**Matching a required electron affinity within films that contain aluminium**

The aim is to find which of 8 films that contain aluminium has an electron affinity of 2.538 eV, to within 0.060 eV. The electron affinity is calculated for one candidate at a time with r2SCAN+D4 in VASP. The geometries come from an earlier relaxation with r2SCAN. Each candidate's band gap is already known from earlier work and is given in the table below.

```
candidate,crystal structure,film,band gap (eV)
Al5As3P2(100),I-4m2,5.9 Å,0.639
AlGa2P3(100),C2,17.3 Å,1.442
Al2InSb3(100),I-4m2,8.9 Å,0.982
AlGaInN3(100),P2_1,9.8 Å,1.706
AlIn2SbP2(010),Imm2,4.3 Å,1.247
Al5GaN6(10-10),P31m,14.1 Å,3.494
Al2GaBi3(010),Imm2,20.2 Å,0.229
AlGa2As3(010),Imm2,6.0 Å,0.567
```

Candidates are picked using a trend seen in earlier results for films that contain aluminium, where a larger band gap mostly goes with a smaller electron affinity.

1. Starting with Al2InSb3(100), the result is 3.985 eV.
2. This is too high, so a crystal with a larger band gap is tried next: Al5GaN6(10-10), whose band gap is 3.494 eV. It gives 2.523 eV.

The search is complete after two runs, as this is the crystal sought.